### Step by step: reaching a chosen mean nearest-neighbour distance in AlGa7N8 (Cm) by changing the pressure

Using PBEsol in VASP, we calculate the mean nearest-neighbour distance of AlGa7N8 (Cm) at several settings of the pressure, looking for the one that gives 1.912 Å within 0.001 Å. Runs are available at 0, 2, 4, 6 and 8 GPa and at no other settings.

Our starting point is 0 GPa, which gives 1.931 Å.

A value that is too high can be corrected with some basic physics: pressure usually brings the atoms closer together. So we move to 4 GPa. This gives 1.918 Å.

Drawing a straight line through the last two results, we expect the target near 5.8 GPa. We run at 6 GPa, the closest setting we can use, and get 1.912 Å.

That is within the tolerance, and no further runs are needed.